At which pressure does the Fermi velocity of NiCu2Pt (C2/m) reach 4.678 ×10⁵ m/s, within 0.007 ×10⁵ m/s? Calculations with PBE in the unnamed plane-wave code answer this. Only the values 0, 1.5, 3 and 4.5 GPa can be sampled in the calculations.

The first run, at 0 GPa, gives 4.593 ×10⁵ m/s. Run one used the outermost setting, and the value came out too low. The remaining settings are all on one side. The search moved to 3 GPa. This run gave 4.663 ×10⁵ m/s. The last step went the right way but not far enough. The next run is at 4.5 GPa, further on, and gives 4.697 ×10⁵ m/s. We found no setting that fits. 3 GPa and 4.5 GPa are neighbouring settings, and their results bracket the target of 4.678 ×10⁵ m/s. Both fall outside the tolerance. 3 GPa gives the closest value, 4.663 ×10⁵ m/s. A straight line between the two results meets the target at about 3.7 GPa.